Films that contain mercury: identification of a crystal with a specified band gap

Target: a band gap of 1.409 eV within 0.050 eV, among 10 films that contain mercury. Each candidate was calculated individually with r2SCAN using VASP.

The table below lists the mean nearest-neighbour distance of each candidate as known from earlier calculations.

```
candidate          crystal structure    film  mean nearest-neighbour distance (Å)
Hg2TeSe(11-20)                   R3m   4.6 Å                                2.650
MgHgTeSe(11-20)                  R3m   4.4 Å                                2.595
CdHgTeS(11-20)                   R3m   8.9 Å                                2.588
Cd2HgTeS2(11-20)                P3m1   8.6 Å                                2.554
YHg(110)                   CsCl type  10.4 Å                                3.172
CdHgS2(11-20)                    R3m   8.3 Å                                2.487
Cd5HgS6(010)                      Cm   6.3 Å                                2.492
MgHg2S3(11-20)                  P3m1   6.2 Å                                2.449
Mg3HgSe2S2(11-20)               P3m1   6.2 Å                                2.454
CdHg4S5(100)                    Imm2   6.2 Å                                2.502
```

Within films that contain mercury, earlier results link a larger mean nearest-neighbour distance to a smaller band gap in most cases. The candidates were chosen on this basis.

For Mg3HgSe2S2(11-20), the first candidate, the calculated band gap is 2.466 eV. To lower the result, a candidate with a larger mean nearest-neighbour distance was selected: Hg2TeSe(11-20), with 2.650 Å. It gives 1.450 eV. This crystal is the one sought, and the search ends after two runs.